Worked exercise: using PBEsol in VASP 6.6.1, determine the pressure for which the lattice parameter a of Na2AlBC2 (P-6m2) equals 3.1334 Å to within 0.0020 Å. Only the settings 0, 2, 4 and 6 GPa can be computed. Intermediate values are not available.

We begin at 0 GPa and obtain 3.1589 Å. Our value is too high at this stage. Since pressure usually shortens the lattice parameters, the next setting to try is 4 GPa, and it gives 3.1330 Å. This lies within the tolerance, so we are finished after two runs. By interpolation between the runs made, the value would equal 3.1334 Å at roughly 3.94 GPa.